At which biaxial strain in the (001) plane does the density of Na4TeO5 (P-1) reach 3.920 g/cm³, within 0.010 g/cm³? We answered this with calculations using PBEsol in VASP. The available runs are restricted to 0, +1.2, +2.4 and +3.6 %, and intermediate settings were not computed.

At 0 %, the starting point, the result is 4.028 g/cm³.

So far the result is too high. Because stretching a crystal usually lowers its density, the search continued with +1.2 % and obtained 3.955 g/cm³.

Since the value moved toward the target without reaching it, we went on to +2.4 %, which yields 3.882 g/cm³.

The neighbouring settings +1.2 % and +2.4 % bracket the target of 3.920 g/cm³, but both results fall outside the tolerance, and the search stops without a match. The nearest result is 3.955 g/cm³ at +1.2 %. Joining the two results by a straight line gives about +1.8 % for the target.